## A search among crystals that contain nitrogen for a given minimum direct gap

The aim is to find, among 12 crystals that contain nitrogen, one whose minimum direct gap is 2.18 eV within 0.20 eV. Candidates are done one at a time, with WC in Quantum ESPRESSO 7.5. The crystal structures used here were relaxed beforehand with PBE. The mean atomic mass of each candidate is listed below. These values are already known.

<table>
<tr><th>candidate</th><th>mean atomic mass (u)</th></tr>
<tr><td>Si3N4 (I-43d)</td><td>20</td></tr>
<tr><td>Si4GeSnN8 (R3m)</td><td>30</td></tr>
<tr><td>Ga3AlN4 (Pm-3m)</td><td>37</td></tr>
<tr><td>ZrSi5N8 (I-4)</td><td>25</td></tr>
<tr><td>Sc7InN8 (C2/m)</td><td>34</td></tr>
<tr><td>Y2Sc2InN5 (I4/mmm)</td><td>45</td></tr>
<tr><td>Ga2InBN4 (Pm)</td><td>40</td></tr>
<tr><td>Si3N4 (P6_3/m)</td><td>20</td></tr>
<tr><td>YInN2 (P4/nmm)</td><td>58</td></tr>
<tr><td>GaInN2 (Pmc2_1)</td><td>53</td></tr>
<tr><td>Si4GePbN8 (R3m)</td><td>36</td></tr>
<tr><td>GaN (rock salt)</td><td>42</td></tr>
</table>

Earlier results for crystals that contain nitrogen show that a higher mean atomic mass mostly goes with a smaller minimum direct gap. This guides the choice among the candidates.

1. The first candidate is Ga3AlN4. Its minimum direct gap comes out at 0.93 eV.
2. The result lies below the target. Next is ZrSi5N8, with a lower mean atomic mass of 25 u. It gives 3.21 eV.
3. Joining the last two results with a straight line gives a target mean atomic mass of about 30 u. Next is Si4GeSnN8, the closest left at 30 u. It gives 2.13 eV.

This is the crystal sought. The search took three runs.